Finding the share of Ge replaced by Si at which Ge3Sn3N8 (Imm2) reaches a given volume per atom

The task is to find the share of Ge replaced by Si for which the volume per atom of Ge3Sn3N8 (Imm2) equals 11.030 Å³, allowing 0.040 Å³. Runs are done with PBEsol in VASP 6.6.1. Calculations are limited to the settings 0, 33.3, 66.7 and 100 %.

The first calculation, at 0 %, comes out at 11.614 Å³.

An end setting was used first and its value is too high. Only one side is left to search, and 66.7 % comes next, with 11.011 Å³. That meets the target of 11.030 Å³ within tolerance. No further runs needed.